# Picking a crystal from crystals that contain iodine by its maximum zone-centre phonon frequency without LO shift

Which of these 9 crystals that contain iodine has a maximum zone-centre phonon frequency without LO shift of 446.0 cm⁻¹, within 9.0 cm⁻¹? I calculated the maximum zone-centre phonon frequency without LO shift with PBEsol in GPAW, one candidate at a time.

I collected the volume per atom of the candidates from earlier calculations in this table:

```
candidate  structure  volume per atom (Å³)
CsGeI2Br      P4/mmm                 37.81
ScPbSe2I       I-4m2                 33.68
CuAgI2          P3m1                 29.94
Cs2RbI3       I4/mmm                 53.55
RbK5I6          C2/m                 43.71
NaTlI2        P4/mmm                 33.55
CsIF2           R-3m                 26.34
Ag2PbAsI        P3m1                 26.75
MgScSe2I       I-4m2                 28.91
```

In earlier results for crystals that contain iodine, the maximum zone-centre phonon frequency without LO shift is mostly lower when the volume per atom is larger. This trend guides the choice. I started with MgScSe2I, which gives 295.4 cm⁻¹. To bring the value up I chose CsIF2, with a smaller volume per atom (26.34 Å³). It gives 440.8 cm⁻¹. That is close enough to 446.0 cm⁻¹, so the search ends with this crystal.